The task is to find, among 15 crystals that contain bismuth, one with a formation energy of -0.85 eV/atom within 0.10 eV/atom. The formation energy is calculated with SevenNet-l3i5 in SevenNet, candidate by candidate.

For each candidate, the volume per atom from earlier calculations is listed below.

<table>
<tr><th>candidate</th><th>volume per atom (Å³)</th></tr>
<tr><td>CuBi2 (I4/mcm)</td><td>24.486</td></tr>
<tr><td>Pt4PbBi2Sb (Pmm2)</td><td>23.015</td></tr>
<tr><td>LuScAlBiO6 (R3)</td><td>12.393</td></tr>
<tr><td>CaRuPbBiO6 (F-43m)</td><td>14.791</td></tr>
<tr><td>FeRu2Bi (Heusler)</td><td>15.997</td></tr>
<tr><td>ScBiO3 (Cm)</td><td>14.371</td></tr>
<tr><td>BaReBi2 (I-4m2)</td><td>31.552</td></tr>
<tr><td>K2TaBiO6 (Amm2)</td><td>14.401</td></tr>
<tr><td>In2BiN (P4/nmm)</td><td>22.725</td></tr>
<tr><td>NaZr2BiO6 (C2/m)</td><td>17.123</td></tr>
<tr><td>GaBiO3 (R3c)</td><td>12.539</td></tr>
<tr><td>CsBi2 (cubic Laves)</td><td>39.469</td></tr>
<tr><td>Li3Bi2PS6 (P-3m1)</td><td>19.943</td></tr>
<tr><td>Bi4AsBrO4 (C2/m)</td><td>20.347</td></tr>
<tr><td>Ba3Na3Bi2P (P-6)</td><td>34.667</td></tr>
</table>

In earlier results for crystals that contain bismuth, the formation energy is mostly higher where the volume per atom is larger. This is used to pick candidates.

Run 1, LuScAlBiO6: -2.75 eV/atom. This is too low, so next is a crystal with a larger volume per atom: CuBi2, with 24.486 Å³. It gives 0.15 eV/atom. Linear estimate from the last two results: volume per atom about 20.316 Å³. Nearest remaining: Bi4AsBrO4, with 20.347 Å³, giving -0.90 eV/atom. This crystal is therefore the one looked for. Search complete after three runs.